## Screening crystals that contain carbon by minimum direct gap

One candidate at a time, calculations with rSCAN in GPAW 26.7.0 determine the minimum direct gap until one of 11 crystals that contain carbon gives 2.21 eV within 0.09 eV. The geometries rest on a prior relaxation with PBE, a different method from the one used for the values.

The following table lists the mean atomic mass of each candidate, which is already known.

| candidate | mean atomic mass (u) |
|---|---|
| HfSiC2 (R3m) | 57.65 |
| HfC (zinc blende) | 95.25 |
| ZrSi2C3 (P6_3mc) | 30.57 |
| TiC (zinc blende) | 29.94 |
| SiC (R-3m) | 20.05 |
| GeC (R-3m) | 42.32 |
| SnC (zinc blende) | 65.36 |
| TiCO4 (I4_1/amd) | 20.65 |
| Na2CO3 (C2/m) | 17.66 |
| SrC2 (C2/c) | 37.21 |
| SiCO4 (Cmmm) | 17.35 |

Among crystals that contain carbon, a higher mean atomic mass mostly goes with a smaller minimum direct gap, according to earlier results. The search uses this to choose candidates. ZrSi2C3 comes first and gives 0.89 eV. The value is too low, so SiCO4, with a lower mean atomic mass of 17.35 u, comes next and gives 2.45 eV. By a linear estimate, the target corresponds to a mean atomic mass of about 19.38 u. Of the candidates left, SiC with 20.05 u comes closest and returns 2.15 eV. This crystal is the one the search looks for, so the search stops here.